Goal: the strain along [1-100] under uniaxial stress at which the density of PtRhRu2 (P3m1) reaches 15.264 g/cm³, within 0.010 g/cm³. Calculations use PBEsol in VASP 6.6.1. The choice is limited to -3.6, -2.4, -1.2 and 0 %. Runs at other settings are not possible.

The first run is at 0 %. It gives 15.027 g/cm³.
Stretching a crystal usually lowers its density. The value so far is too low. So -1.2 % is tried next. It gives 15.106 g/cm³.
Drawing a straight line through the two latest runs points to about -3.6 %. So the next run is at -3.6 %, which gives 15.261 g/cm³.
The target was 15.264 g/cm³. This result is within the tolerance. No further runs are needed.